**Finding the thickness of a film with (100) faces at which BeO (P4_2/mnm) reaches a target band gap**

At what thickness of a film with (100) faces does BeO (P4_2/mnm) reach a band gap of 7.68 eV, within 0.02 eV? Calculations with PBE0@PBE in GPAW can answer that, as follows. All structures used here come from an earlier relaxation with PBE. Of all the settings one might want, only 4.6, 7, 9.3 and 11.6 Å can actually be computed.

The first run, at 11.6 Å, gives 8.01 eV. The first run used a setting at one end of the range, and its value came out too high. That leaves only the settings on one side, so the next run uses 7 Å. It gives 7.98 eV. Still short of the target, though moving the right way, so I continued to 4.6 Å, which gives 7.68 eV. That is within tolerance of the target, so the search stops here.